Selecting, from crystals of space group P-4m2, a crystal of given band gap

The aim is to identify which of 11 crystals of space group P-4m2 has a band gap of 0.48 eV, to within 0.03 eV. The band gap is calculated with AM05 in VASP, one candidate at a time.

The formation energy of each candidate is known from earlier calculations and is listed in the following table.

```
candidate   formation energy (eV/atom)
Ti2Pt2SiGe                       -0.93
HfSnC2                            0.35
MoSiC2                            0.44
NbV5Sn2                          -0.11
Al3BP2N2                         -0.71
Ga3CuP2Se2                       -0.43
HfSiC2                            0.04
Ga3BP2N2                         -0.30
Ga3CuP2S2                        -0.47
GaBP2                            -0.20
SiGe3                             0.02
```

In selecting candidates, use is made of the observation, based on earlier results for crystals of space group P-4m2, that a higher formation energy is mostly associated with a smaller band gap.

The first candidate is Ti2Pt2SiGe, with a band gap of 0.86 eV.

The result is above the target, which points to a crystal with a higher formation energy. For Ga3CuP2S2, with a formation energy of -0.47 eV/atom, the value obtained is 0.76 eV.

This value is too high, so a crystal with a higher formation energy is considered next: SiGe3, whose formation energy is 0.02 eV/atom. It gives 0.23 eV.

The straight line defined by the last two results reaches the target at a formation energy of approximately -0.21 eV/atom. The next calculation is therefore made for GaBP2, whose formation energy of -0.20 eV/atom is closest, and gives 0.25 eV.

This value is too low, so a crystal with a lower formation energy is considered next: Ga3CuP2Se2, whose formation energy is -0.43 eV/atom. It gives 0.49 eV.

With this result, the crystal sought has been found, the target of 0.48 eV having been met after five runs.